This entry follows a search through 9 crystals of space group Imma for a band gap of 1.797 eV, within 0.100 eV. Each candidate is calculated in turn with r2SCAN, using VASP 6.6.1. The candidates and their known values of mean atomic mass are listed below.

\begin{tabular}{lr}
\hline
candidate & mean atomic mass (u) \\
\hline
SrRuO3 & 47.34 \\
ZrSnS4 & 56.36 \\
TiSnS4 & 49.14 \\
Ca3SiSe & 45.46 \\
YAlO3 & 32.78 \\
YFeCo & 67.89 \\
MgGa2O4 & 32.54 \\
LiMoBiO6 & 45.32 \\
HfSnS4 & 70.91 \\
\hline
\end{tabular}

In earlier results for crystals of space group Imma, the ones with a higher mean atomic mass have mostly had a smaller band gap. We use this to pick the next candidate. The search begins with Ca3SiSe, at 0.711 eV. Since that is too low, we pick YAlO3, whose mean atomic mass is lower at 32.78 u. Its result is 4.949 eV. Going by a linear estimate through the last two results, the target needs a mean atomic mass of about 42.21 u. Next is LiMoBiO6, closest at 45.32 u, which gives 1.809 eV. That fits, so the search stops with this crystal.